The aim was to find the biaxial strain in the (001) plane that brings the in-plane stress of ThCu2Sn2 (P4/nmm) to 0.864 GPa, within 0.200 GPa. The calculations used r2SCAN in VASP. No setting other than -2, -1, +1 and +2 % is accessible to the calculations.

The first run, at -1 %, gave -1.400 GPa.

So far the result is too low. It is known that more stretching needs more tensile stress. The search therefore moves to +1 %. There the value is 0.756 GPa. This lies within the tolerance of the target value. No further runs are needed.